I want the share of Si replaced by Ge at which the lattice parameter c of PdSi (Pnma) reaches 6.1155 Å, within 0.0060 Å. I calculate it with PBEsol in the unnamed plane-wave code. Runs are possible at 0, 25, 50, 75 and 100 % only.

I begin with 0 % and get 6.0754 Å. I started at one end of the available settings and the value was too low. Every remaining setting lies on one side. With 25 % the value is 6.1162 Å. This result is within the tolerance, so no further runs are needed.